Calculations with WC in FLEUR serve to determine the biaxial strain in the (0001) plane at which ScInCu2O4 (P-3m1) reaches a minimum direct gap of 1.034 eV, within 0.006 eV. PBEsol was used beforehand to relax the crystal structures. Calculations can be carried out only at the following settings: -1, 0, +1 and +2 %.

The search starts at 0 %, which gives 1.076 eV.

To find the direction, a second run is made at +1 %, because the first value is too high. The result is 1.037 eV. With 1.037 eV, the run at +1 % meets the target. In total, two runs were made.